**Strain along [11-20] under uniaxial stress and the minimum direct gap of AlGaIn2O6 (R3)**

We search for the strain along [11-20] under uniaxial stress that brings the minimum direct gap of AlGaIn2O6 (R3) to 2.882 eV within 0.001 eV, using r2SCAN in VASP 6.6.1. The structures are relaxed with PBEsol first and then used as they are. The setup permits calculations at -3, -1.5, 0, +1.5 and +3 % and at no other settings.

We start at 0 % and obtain 2.861 eV. The value falls short of the target. A single run gives no direction, so we try +1.5 % next and get 2.787 eV. That moves away from the target, so we switch to −3 % on the other side and get 2.885 eV. The results at −3 % and 0 % fall on either side of the target, so we run −1.5 % in between and obtain 2.882 eV. This lies within the tolerance around the target of 2.882 eV, so the search stops after four runs.